### Finding a crystal with a chosen formation energy among crystals of space group Pmn2_1

The question is which of 17 crystals of space group Pmn2_1 has a formation energy of −0.611 eV/atom, to within 0.090 eV/atom. To answer it, we calculate the formation energy candidate by candidate, using PBE in Quantum ESPRESSO 7.5. The table below lists the mean nearest-neighbour distance for each candidate, taken from earlier calculations.

```
candidate  mean nearest-neighbour distance (Å)
AuRhGe2                                 2.5136
CoNiSiGe                                2.3064
NiPdSi2                                 2.3569
VWO4                                    1.9363
MnCoB2                                  1.9674
SnSiO4                                  1.8744
Ni2SiGe                                 2.3220
CoAuSi2                                 2.3537
AuIrGe2                                 2.5057
RuCS                                    1.8684
Ga2AsN                                  2.1063
In2PCl                                  2.6089
TiSiO4                                  1.8358
InNi2Sb                                 2.5769
NbVO5                                   1.7705
Al2PCl                                  2.2622
InAlN2                                  1.9622
```

For crystals of space group Pmn2_1, a larger mean nearest-neighbour distance mostly goes with a higher formation energy, as earlier results show. That helps us decide which candidate to try.

1. The first candidate is AuRhGe2, which gives −0.232 eV/atom.
2. Too high. So we look for a smaller mean nearest-neighbour distance and choose NiPdSi2, at 2.3569 Å. Its result is −0.462 eV/atom.
3. A straight line through the last two results puts the target at a mean nearest-neighbour distance of about 2.2554 Å. Of the crystals left, Al2PCl comes nearest, with 2.2622 Å, and it gives −0.619 eV/atom.

This crystal matches the target of −0.611 eV/atom, so we are done after three runs.